At which strain along [010] under uniaxial stress does the density of Ge2N2O (Imm2) reach 4.59 g/cm³, within 0.01 g/cm³? Calculations with PBE+D3 in CP2K 2026.2 answer this. We can compute results at -3, -1.5, 0, +1.5 and +3 %, and at no other setting.

We start at +3 %. The result is 4.42 g/cm³.

A value that is too low calls for a change of setting. Since stretching a crystal usually lowers its density, the change went toward 0 %. This gave 4.50 g/cm³.

The last two runs suggest, on a straight line, about -3.4 %. So the next run is at -3 %, the nearest setting. It gives 4.59 g/cm³.

This is within the tolerance, and the search ends.